# Which biaxial strain in the (010) plane gives MgHf2O5 (Cmcm) the wanted band gap

For MgHf2O5 (Cmcm), the biaxial strain in the (010) plane is varied until the band gap comes within 0.005 eV of 4.890 eV. All runs use PBEsol in Quantum ESPRESSO 7.5. Only -1, -0.5, 0, +0.5 and +1 % can be used as settings.

At 0 %, the first result is 4.863 eV. The result is too low. With only one point, the direction is unknown. A second run at +1 % gives 4.904 eV.

A straight line through the last two runs reaches the target at about +0.66 %. The nearest available setting is +0.5 %. It gives 4.887 eV. This is within the tolerance of the target. The search ends.